Searching films with (11-20) faces for a target electron affinity

Search over 11 films with (11-20) faces. Target electron affinity: 4.1 eV within 0.1 eV. Each candidate is a separate HSE06+D3(BJ) calculation in VASP 6.6.1. The input structures had been relaxed with PBEsol first. Earlier calculations give the band gap for every candidate. These values are listed here.

| candidate | crystal structure | film | band gap (eV) |
|---|---|---|---|
| CdZnS2(11-20) | P3m1 | 5.9 Å | 3.422 |
| MgO(11-20) | wurtzite | 5.0 Å | 4.229 |
| CdHgTeSe(11-20) | R3m | 8.9 Å | 1.565 |
| Al2PN(11-20) | R3m | 8.6 Å | 1.429 |
| Ga3AlAs4(11-20) | P3m1 | 10.0 Å | 1.908 |
| ZnSe(11-20) | wurtzite | 11.9 Å | 3.052 |
| Al4C3(11-20) | R-3m | 8.3 Å | 1.679 |
| SrCaO2(11-20) | P-6m2 | 5.1 Å | 1.772 |
| HgCdTe2(11-20) | P3m1 | 9.2 Å | 1.888 |
| Li2Ag2BrCl3(11-20) | R3m | 9.5 Å | 3.760 |
| AlGaPN(11-20) | P3m1 | 7.0 Å | 2.022 |

For films with (11-20) faces, earlier results link band gap and electron affinity. A larger band gap mostly means a smaller electron affinity. The next candidate is chosen on that basis.

Candidate 1 is Al4C3(11-20). The calculated electron affinity is 3.5 eV.

That is too low. Next comes a crystal with a smaller band gap: Al2PN(11-20), at 1.429 eV. It gives 4.0 eV.

This crystal fits. The search is complete after two runs.